We seek the strain along [100] under uniaxial stress that brings the transverse strain of NiCuAg4Sn2 (Pm) to 0.424 %. The tolerance is 0.040 %. Calculations use PBEsol in VASP. Calculations are available only at -1, -0.5, +0.5 and +1 %.

We start at +1 %. This gives -0.427 %. Because a crystal that is stretched in one direction usually shrinks across it, a result that is too low points to -0.5 %. That setting gives 0.195 %. A linear estimate from the last two runs gives about -1.05 %. We run at -1 %, the closest setting, and obtain 0.398 %. It matches the target of 0.424 % within the tolerance. No further runs are needed.